This search goes through 10 crystals that contain hafnium to find one with a band gap of 2.73 eV, within 0.10 eV. The band gap is calculated with LDA in Quantum ESPRESSO, one candidate at a time. For the geometry, the structures were taken as relaxed earlier with PBEsol. The mean atomic mass of each candidate is already known, as listed in the table below.

```
candidate           mean atomic mass (u)
ZrHfS4 (Pc)                        66.33
HfTiSe4 (R-3m)                     90.37
HfNbPb2O6 (P4/mmm)                 78.18
HfTiGe2 (Amm2)                     92.90
Hf2SiGeO8 (Cmm2)                   48.81
Sr2HfTiO6 (P4/mmm)                 49.76
CaHf2SnO6 (P4/mmm)                 61.18
HfSnPb3O7 (I4mm)                   85.90
HfIn2WO7 (Cm)                      64.00
HfSiCN (R3m)                       58.15
```

Earlier results for crystals that contain hafnium show that those with a higher mean atomic mass mostly have a smaller band gap. We can use this to guide the choice.

1. First on the list is HfTiSe4, which gives a band gap of 0.00 eV.
2. This is too low, so a crystal with a lower mean atomic mass is taken next: HfSiCN, with 58.15 u. It gives 0.00 eV.
3. That falls short, so the next candidate is Hf2SiGeO8, with a lower mean atomic mass of 48.81 u. Its result is 2.70 eV.

At 2.70 eV, Hf2SiGeO8 meets the target, and the search is complete after three runs.